Using VASP 6.6.1 and r2SCAN+rVV10, we search for the biaxial strain in the (0001) plane at which CaMgC2O6 (R-3) reaches a density of 2.92 g/cm³ within 0.01 g/cm³. Calculations are available only at the following settings: -3.6, -2.4, -1.2 and 0 %.

At -1.2 %, the first result is 2.95 g/cm³. The value so far is too high. Because stretching a crystal usually lowers its density, the next setting should lie on the side this indicates, so we try 0 %. It gives 2.92 g/cm³. With this result inside the tolerance, the search ends after two runs.